Goal: among 12 crystals that contain arsenic, find one with an effective electron mass of 0.239 mₑ within 0.010 mₑ. Each candidate is calculated in turn with LDA using SIESTA. Prior to these calculations, PBEsol was used to relax the structures. The minimum direct gap of each candidate is known from earlier calculations, as listed below.

| candidate | structure | minimum direct gap (eV) |
|---|---|---|
| Na6AsPO8 | P23 | 3.2 |
| Al2GaBAs4 | Cm | 0.3 |
| Ca3Li3SbAsP | P-6 | 1.0 |
| Al2InAs3 | I-4m2 | 1.0 |
| Al3Ga2As4P | I-4m2 | 1.2 |
| Al2GaBAs4 | P-42m | 1.0 |
| Ga2In3AsP4 | Imm2 | 0.5 |
| AlB3As4 | P-43m | 1.0 |
| Al2AsP | R3m | 2.2 |
| Ga6SbAsP4 | Pm | 0.4 |
| TaPb2AsO6 | Amm2 | 1.5 |
| BAs | zinc blende | 3.4 |

For crystals that contain arsenic, a larger minimum direct gap has mostly gone with a larger effective electron mass in earlier results. The choice is guided by that.

A first calculation, for TaPb2AsO6, returns 0.419 mₑ. With the value too high, Al2GaBAs4 (Cm) is tried next for its smaller minimum direct gap of 0.3 eV. Result: 0.232 mₑ. The search ends here, after two runs: this crystal meets the target, 0.239 mₑ.